### The share of Ti replaced by V needed for a given lattice parameter b of TiSi (Pnma)

The question here is at which share of Ti replaced by V the lattice parameter b of TiSi (Pnma) reaches 3.639 Å, within 0.001 Å. Calculations with PBE in the unnamed plane-wave code answer it. One thing to be aware of is that the setting cannot be varied freely. Runs are possible at 0, 6.25, 12.5 and 25 % and at no other values.

At 0 %, the starting point, the result is 3.648 Å.

Starting at an extreme setting has a useful consequence here: the value was too high, so every remaining candidate lies on the same side. The next run used 6.25 % and returned 3.642 Å.

This is closer, but still short of the target. So I went on to 12.5 %, which gives 3.641 Å.

The last two points, joined by a straight line, hit the target at about 25.0 %. The nearest setting to that is 25 %, which comes out at 3.639 Å.

Since this is within the tolerance, the search is finished, with four runs in total.